# Dependence of the formation energy of GaAl3As4 (Amm2) on the share of As replaced by Sb and choice of a working point

For GaAl3As4 (Amm2), the share of As replaced by Sb is to be found at which the formation energy comes to -0.5904 eV/atom ± 0.0200 eV/atom. Each setting is calculated with r2SCAN in VASP. We can perform runs at 0, 25, 50, 75 and 100 %, but at no other settings.

The first run, at 75 %, gives -0.2901 eV/atom. Since the result is too high and the direction of change is not yet known, a second setting, 50 %, is tested. It gives -0.3783 eV/atom.

The value moved toward the target but did not reach it. Going further, to 25 %, gives -0.4556 eV/atom. The direction was right and the step too short, so 0 % is tried next and yields -0.5865 eV/atom. This value satisfies the tolerance, so the protocol stops at this point.